## Selection from crystals of space group Cmmm by net spin moment per atom

The aim was to find which of 13 crystals of space group Cmmm had a net spin moment per atom of 0.583 μB, within 0.070 μB. The net spin moment per atom was calculated for one candidate at a time with PBEsol in the unnamed code. The candidates, with their density of states near the Fermi level from earlier calculations, were as follows.

```
candidate  DOS within 0.2 eV of the Fermi level (states/eV per atom)
VIrO4                                                           0.58
Co3Ir                                                           1.38
VWO4                                                            0.55
MnCrO4                                                          0.35
TiRuO4                                                          0.56
HfVO4                                                           0.58
Mn2Co2N                                                         0.72
TaVO4                                                           0.55
Fe7Ni                                                           1.15
AlFe2B2                                                         0.50
VSbO4                                                           0.52
ZrHfV2N4                                                        0.73
Fe4Co3Pt                                                        0.88
```

For crystals of space group Cmmm, a higher density of states near the Fermi level had mostly gone with a larger net spin moment per atom in earlier results, and this was used to decide which candidate to try.

1. First, TiRuO4 was calculated: 0.173 μB.
2. This was too low, so a crystal with a higher density of states near the Fermi level came next: ZrHfV2N4, whose density of states near the Fermi level was 0.73 states/eV per atom. It gave 0.226 μB.
3. The result was too low. Next came Fe4Co3Pt, with a higher density of states near the Fermi level of 0.88 states/eV per atom, which gave 2.016 μB.

No untried candidate was found with a density of states near the Fermi level between 0.73 states/eV per atom and 0.88 states/eV per atom, the range in which the results and the search rule placed the wanted crystal. The nearest value recorded was 0.226 μB, for ZrHfV2N4. The search was closed at that point.